Among 8 crystals that contain phosphorus, which has a Debye temperature of 250.5 K, within 10.0 K? To find out, we calculated the Debye temperature of one candidate at a time with PET-OMAD-S in UPET.

Before the search, the mean atomic mass of each candidate was already available. It is listed below.

| candidate | structure | mean atomic mass (u) |
|---|---|---|
| Al2GaIn3As3P3 | Cm | 65.49 |
| In5As2P3 | Cm | 81.69 |
| Ir2P | antifluorite | 138.47 |
| V4AsPC2 | P-3m1 | 41.71 |
| AlP | wurtzite | 28.98 |
| Al2InP3 | Imm2 | 43.62 |
| In8As4P3N | R3m | 82.82 |
| Al2GaInP4 | P-42m | 45.30 |

In earlier results for crystals that contain phosphorus, the mean atomic mass and the Debye temperature mostly move in opposite directions, so that a higher mean atomic mass goes with a lower Debye temperature. We use this to pick candidates.

1. For the first candidate, Al2GaIn3As3P3, the calculation yields a Debye temperature of 307.7 K.
2. Since the result is too high, we moved to a higher mean atomic mass and calculated In5As2P3 (81.69 u), obtaining 264.3 K.
3. A linear estimate from the last two results places the target near a mean atomic mass of 86.84 u. The closest remaining candidate is In8As4P3N, at 82.82 u, which gives 253.2 K.

This crystal therefore meets the requirement, and no further candidates need to be calculated.